The pressure at which ReMo (P3m1) reaches a chosen Fermi velocity

We look for the pressure that brings the Fermi velocity of ReMo (P3m1) to 3.740 ×10⁵ m/s, allowing a deviation of 0.007 ×10⁵ m/s. Each run uses PBE in GPAW. Calculations can only be carried out at the following settings: 0, 4, 8 and 16 GPa.

The search begins with a run at 0 GPa, which gives 3.691 ×10⁵ m/s. Next comes 4 GPa, which gives 3.718 ×10⁵ m/s. It is chosen because the first run, made at the extreme setting, gave a value that was too low, so only settings on the opposite side are left to try. A straight line through the last two runs reaches the target at about 7.3 GPa. The nearest available setting is 8 GPa, which gives 3.752 ×10⁵ m/s. The search ends without a match. The results for 4 GPa and 8 GPa, which sit next to each other among the available settings, lie on either side of 3.740 ×10⁵ m/s, and neither is within the tolerance. The best of them is 8 GPa with 3.752 ×10⁵ m/s. A straight line between them meets the target near 6.6 GPa.